Calculations with MACE-MPA-0, run in MACE, are used to find the biaxial strain in the (001) plane that brings the density of BaSrZrSnO6 (F-43m) to 5.961 g/cm³, allowing 0.010 g/cm³ either way. Only certain settings are open to the calculations here, namely -0.8, 0, +0.8 and +1.6 %.

A first calculation at 0 % comes out at 6.023 g/cm³. So far the value is too high. Since stretching a crystal usually lowers its density, the next setting to try is +0.8 %, which gives 5.955 g/cm³. That is within the tolerance, so the search stops here. To hit 5.961 g/cm³ exactly, interpolation between the runs suggests a setting of about +0.729 %.